For GeTe (R3m), I need the biaxial strain in the (0001) plane that brings the in-plane stress to 1.5 GPa, within 0.2 GPa. The runs use PBEsol in GPAW. Runs are possible at -1.5, -0.75, +0.75 and +1.5 % only.

The first run, at −0.75 %, gives −0.8 GPa.
The value so far is too low. Since more stretching needs more tensile stress, I moved to +1.5 %, which gave 1.5 GPa.
That meets the target of 1.5 GPa, and I end the search.